# The share of Sn replaced by Hf required for a chosen lattice parameter c in Si2GeSn3N8 (Pm)

Our task is to locate the share of Sn replaced by Hf that brings the lattice parameter c of Si2GeSn3N8 (Pm) to 8.3717 Å, within 0.0100 Å, by means of PBEsol calculations in VASP 6.6.1. Calculations are available only at the following settings: 0, 33.3, 66.7 and 100 %.

We begin at 33.3 %, which yields 8.5432 Å. Because the value is too high and its dependence on the setting is not yet known, a second run follows at 100 %. It gives 8.6359 Å. The result moved away from the target. A run on the opposite side, at 0 %, yields 8.3699 Å. The value 8.3699 Å, found at 0 %, satisfies the condition, and the search is complete after three runs.